Locating a target maximum gap near the Fermi level among point defects in crystals that contain magnesium

The search covers 11 point defects in crystals that contain magnesium, with a maximum gap near the Fermi level of 1.45 eV, within 0.04 eV, as the aim. One candidate at a time is calculated with PBE in SIESTA. Earlier calculations give the change in volume per atom of each candidate, as listed in the table below.

| candidate | crystal structure | defect | change in volume (%) |
|---|---|---|---|
| NaLaMg4Bi4 | P2/m | 12.5% Te | -0.243 |
| MgZn4Se2S3 | R3m | 11.1% Cl | 2.864 |
| BaMg2Bi2 | P-3m1 | 8.33% Sn | -0.323 |
| MgCd4Se4S | Imm2 | 12.5% As | -0.143 |
| MgZnSe2 | P6_3mc | 25% Cu | -0.994 |
| Mg4SiGeO8 | P3m1 | Sb-doped, cell of 28 atoms | 6.671 |
| Mg6ZnO7 | R-3m | 4.76% N | 0.757 |
| Mg2VBr6 | P-31m | 5.56% Se | -0.603 |
| MgZnO2 | P3m1 | 12.5% Ga | 1.111 |
| Ba4MgZnAs4 | I222 | 25% Cs | 3.698 |
| Mg2SiSnN4 | I-4 | 25% S | 18.559 |

Since earlier results for point defects in crystals that contain magnesium mostly pair a larger change in volume per atom with a larger maximum gap near the Fermi level, the search is steered accordingly.

1. The first candidate is Mg2VBr6 with 5.56% Se, with a maximum gap near the Fermi level of 0.58 eV.
2. Since the result is too low, Sb-doped Mg4SiGeO8 is taken next, with its larger change in volume per atom of 6.671 %. It gives 1.47 eV.

The result meets the target of 1.45 eV within the tolerance, so this is the crystal sought.